For TaN (P-62m), the biaxial strain in the (10-10) plane is varied until the in-plane stress comes to −4.42 GPa, within 0.90 GPa. The calculations use PET-OMat-S in UPET. Runs are possible at -1.5, -0.75, +0.75 and +1.5 % only.

A first calculation at +0.75 % yields 4.49 GPa.

The current value is too high. Since more stretching needs more tensile stress, the next run uses −0.75 %, which gives −4.63 GPa.

This matches the target within tolerance. Two runs in total.

An interpolation between the runs gives about −0.715 % for exactly −4.42 GPa.